### Which of the point defects in crystals that contain zinc has the wanted defect formation energy

We look for a crystal with a defect formation energy of 2.6 eV within 0.1 eV among 13 point defects in crystals that contain zinc. Each candidate gets its own PET-OMAD-S calculation in UPET.

Earlier calculations supply the maximum shift of a host atom for all candidates. We list them in the table below.

\begin{tabular}{lrrr}
\hline
candidate & crystal structure & defect & max. shift of a host atom (Å) \\
\hline
Zn7CdS8 & P3m1 & S vacancy (site 8 of 8), cell of 47 atoms & 0.890 \\
Zn5Se2S3 & R3m & S vacancy (site 3 of 3), cell of 29 atoms & 0.698 \\
ZnHg2Te2Se & Imm2 & Se-on-Hg antisite (next to 4 Te), cell of 30 atoms & 0.325 \\
ZnCu2SiSe4 & I-4 & Cu-on-Si antisite, cell of 32 atoms & 0.087 \\
Zn5Cd5Te8S2 & Cm & Zn vacancy (site 5 of 5), cell of 39 atoms & 0.376 \\
CaZn2Sb2 & P-3m1 & Zn vacancy, cell of 29 atoms & 0.186 \\
Zn2SeS & R3m & Se vacancy, cell of 27 atoms & 0.616 \\
HfZn2 & cubic Laves & Hf vacancy, cell of 23 atoms & 0.150 \\
TiZnTe4 & P2/m & Ti vacancy, cell of 23 atoms & 0.608 \\
ZnCu7 & P2/m & Cu vacancy (site 3 of 5), cell of 31 atoms & 0.034 \\
ZnGeP2 & P-4m2 & P-on-Zn antisite, cell of 32 atoms & 0.102 \\
Zn3SeS2 & C222\_1 & Se-on-S antisite (site 2 of 2), cell of 24 atoms & 0.087 \\
ZnPd6Pb & P4/mmm & Pd vacancy (site 2 of 2), cell of 31 atoms & 0.101 \\
\hline
\end{tabular}

Earlier results on point defects in crystals that contain zinc guide the search. In that group, crystals whose maximum shift of a host atom is larger mostly have a higher defect formation energy. A first calculation for the Zn vacancy in Zn5Cd5Te8S2 yields 1.9 eV. That is too low, so we take a crystal with a larger maximum shift of a host atom: the Se vacancy in Zn2SeS, with 0.616 Å. It gives 3.1 eV. A linear estimate from the last two results suggests a maximum shift of a host atom of roughly 0.516 Å. The closest remaining candidate is the Ti vacancy in TiZnTe4 (0.608 Å), which yields 2.7 eV. With this the target 2.6 eV is reached, and this crystal is our answer. The search uses three runs.